Which strain along [111] under uniaxial stress gives NiSi (P2_13) the right mean nearest-neighbour distance

Here we're looking for the strain along [111] under uniaxial stress that gives NiSi (P2_13) a mean nearest-neighbour distance of 2.3521 Å, within 0.0005 Å. The calculations are done with MACE-MPA-0 in MACE 0.3.16. We can only run it at -4.5, -3, -1.5 and 0 %, so those are the settings to pick from.

The first run, at 0 %, gives 2.3542 Å. We know that stretching a crystal usually moves its atoms apart. With the current value too high, the sensible next step is −3 %, and that gives 2.3503 Å. A linear estimate based on the last two runs says about −1.6 %. The nearest setting we have is −1.5 %, giving 2.3522 Å. This result meets the target within the tolerance, and with three runs made, we're finished.